The target is a transverse strain of 0.17 % for ThTi2O6 (C2/c), with a tolerance of 0.03 %. The strain along [010] under uniaxial stress is varied, and each setting is calculated with PET-MAD-S 1.6 in UPET. Only the values -1, -0.5, +0.5 and +1 % can be sampled in the calculations.

A first run at −1 % yields 0.33 %. The last value was too high. It is known that a crystal that is stretched in one direction usually shrinks across it. This points to +0.5 % as the next setting. The run gave −0.18 %.

The last two runs, joined by a straight line, point to about −0.53 %. At −0.5 %, the nearest available setting, the result is 0.16 %. This value is close enough to the target. The search is complete after three runs.